# Finding the pressure that gives MgCdSeS (P3m1) a chosen lattice parameter c

For MgCdSeS (P3m1), the question is which pressure brings the lattice parameter c to 6.708 Å within 0.010 Å. Calculations with WC in Quantum ESPRESSO 7.5 were used to find out. Because the available runs cover just 0, 1.5, 3 and 6 GPa, the question can only be answered to the resolution of these settings.

The search began with a run at 0 GPa, giving 6.741 Å. It is known that pressure usually shortens the lattice parameters. As the result up to this point was too high, this pointed towards 1.5 GPa, which gave 6.681 Å. None of the available settings met the tolerance. The target, 6.708 Å, lies between the results for 0 GPa and 1.5 GPa, two neighbouring settings, and 1.5 GPa comes closest with 6.681 Å. Drawing a straight line between the two results gives an estimate of about 0.8 GPa for the target.